### Finding the strain along [110] under uniaxial stress that gives CaF2 (fluorite) a chosen transverse strain

The task is to find the strain along [110] under uniaxial stress at which CaF2 (fluorite) has a transverse strain of -0.438 %. A deviation of 0.040 % is allowed. Each run uses PET-OMAD-S in UPET. Only a fixed set of settings is available. These are -1.5, -0.75, +0.75 and +1.5 %.

We start at -0.75 %. The result is 0.230 %. So far the result is too high. Since a crystal that is stretched in one direction usually shrinks across it, we move to +0.75 %. The result is -0.217 %. A linear estimate from the last two runs points to about +1.49 %. We take the nearest setting, +1.5 %. The result is -0.436 %. This result matches -0.438 % within the tolerance. So the search is complete.